## Screening crystals of two elements by volume per atom

We want to find, among 11 crystals of two elements, a crystal whose volume per atom is 17.35 Å³, allowing 0.60 Å³. The volume per atom is calculated for one candidate after another with PBE in VASP 6.6.1. The mean atomic mass is already known for each candidate, as listed below.

| candidate | mean atomic mass (u) |
|---|---|
| GdRe3 (Cu3Au type) | 179.0 |
| Al5As (P-6m2) | 35.0 |
| La2O (P4/mmm) | 97.9 |
| As3P (P6_3/mmc) | 63.9 |
| Ti3B2 (R-3m) | 33.0 |
| Ca2W (cubic Laves) | 88.0 |
| TaPb (P4/nmm) | 194.1 |
| Sn4H (Pm-3m) | 95.2 |
| Hf2H (CdI2 type) | 119.3 |
| PdB4 (Im-3m) | 29.9 |
| Al2H3 (R-3m) | 11.4 |

Earlier results for crystals of two elements show that those with a higher mean atomic mass mostly have a larger volume per atom, and this guides the choice.

1. First we calculate Hf2H and obtain 15.46 Å³.
2. The value falls short, so we go to GdRe3, whose mean atomic mass of 179.0 u is higher. We obtain 17.49 Å³.

That matches the target of 17.35 Å³, so this crystal is the one sought.